In this protocol the biaxial strain in the (0001) plane is varied until the volume per atom of BaHfAl6Ni4 (P6/mmm), calculated with SevenNet-0 in SevenNet, matches 16.76 Å³ within 0.05 Å³. Only the settings -2.4, -1.2, 0, +1.2 and +2.4 % are admissible in the runs, which means that the search proceeds over these values alone.

Starting at 0 %, we obtain 16.29 Å³. As the current result is too low and stretching a crystal usually gives it more volume, the search continues on the side this indicates, with +1.2 %. That run gives 16.54 Å³. A linear estimate based on the two latest runs puts the target near +2.3 %. Running at +2.4 %, the nearest available setting, we obtain 16.78 Å³. This lies within the tolerance around the target of 16.76 Å³, so the search ends here after three runs.